Among 16 crystals of two elements, I searched for one with a density of 3.5 g/cm³, within 0.3 g/cm³. The calculations used PBEsol in Quantum ESPRESSO, one candidate per run. For all candidates, the mean atomic mass is known beforehand:

| candidate | mean atomic mass (u) |
|---|---|
| SiO2 (P3_221) | 20.03 |
| SrSi2 (P4_132) | 47.93 |
| ZrSb (rock salt) | 106.49 |
| Fe3Ni (C2/m) | 56.56 |
| Cu5Pt (R-3m) | 85.47 |
| Al3Ag (C2/m) | 47.20 |
| Nb2O5 (I4/mmm) | 37.97 |
| BiO2 (fluorite) | 80.33 |
| K3Sb (P6_3/mmc) | 59.76 |
| NiCu (WC type) | 61.12 |
| AlCu2 (I4/mmm) | 51.36 |
| SrLi3 (Cu3Au type) | 27.11 |
| PdP2 (C2/c) | 56.12 |
| CuSn2 (Cmmm) | 100.32 |
| TaSn (zinc blende) | 149.83 |
| NbAl (Cmmm) | 59.94 |

Among crystals of two elements, a higher mean atomic mass mostly goes with a higher density. That is what earlier results show. It guided my choice here. The search began with Al3Ag. That gives 4.8 g/cm³. That is too high. So the next candidate has a lower mean atomic mass: SrLi3, at 27.11 u. It gives 1.5 g/cm³. A straight line through the last two points suggests a mean atomic mass of about 39.29 u. So I took Nb2O5, at 37.97 u, the closest remaining match. That gives 3.4 g/cm³. The answer is Nb2O5, at 3.4 g/cm³.